At which pressure does the lattice parameter a of GaTe (P6_3/mmc) come to 4.0074 Å, within 0.0090 Å? The following runs with r2SCAN+D3(BJ) in GPAW settle this. Calculations are available only at the following settings: 0, 2, 4, 6 and 8 GPa.

The search begins with a run at 0 GPa, which gives 4.0606 Å. The next run uses 4 GPa. It was chosen because the value so far is too high and because pressure usually shortens the lattice parameters. The result is 3.9590 Å.

Fitting a straight line to the last two runs places the target at about 2.1 GPa. We take 2 GPa, the nearest available setting, which yields 4.0057 Å. Since this is close enough to 4.0074 Å, within the tolerance, no further runs are needed. The search took three runs in total.